Going through crystals of space group P4/mmm that contain platinum for one with the wanted longitudinal speed of sound

Goal: find which of 11 crystals of space group P4/mmm that contain platinum has a longitudinal speed of sound of 4.874 km/s, within 0.060 km/s. We calculate the longitudinal speed of sound one candidate at a time with PET-OMat-S in UPET. For guidance, the mean atomic mass of each candidate, already known:

```
candidate    mean atomic mass (u)
FeCo6Pt                        76
AlInPt5                       160
Fe3Co4Pt                       75
NiCu6Pt                        79
Zn3PtTeSe3                     94
FeNi6Pt                        75
Fe5Co2PdPt2                    89
Fe6PdPt                        80
LaGa5Pt                        98
Mn4Co3Pt                       74
MgTaPt2                       149
```

The choice is guided by earlier results for crystals of space group P4/mmm that contain platinum, where a higher mean atomic mass mostly came with a lower longitudinal speed of sound. We started with NiCu6Pt. Its longitudinal speed of sound comes out at 4.711 km/s. Below target. Next is Mn4Co3Pt, with a lower mean atomic mass (74 u). Result: 5.626 km/s. The last result is above the target, so the search moves to a higher mean atomic mass. FeCo6Pt, with 76 u, gives 4.866 km/s. That matches 4.874 km/s within the tolerance, so this is our crystal.